This section determines the pressure at which InSiPb (P6_3/mmc) attains a volume per atom of 23.805 Å³, within 0.030 Å³, using SCAN calculations carried out in VASP. Calculations are available at 0, 0.5, 1 and 1.5 GPa and at no other settings.

A first calculation is made at 0 GPa and returns 24.251 Å³. The value so far is too high. Since pressure lowers the volume per atom, the next setting is 1 GPa, which gives 23.785 Å³. With this result inside the tolerance, the search stops here, having taken two runs.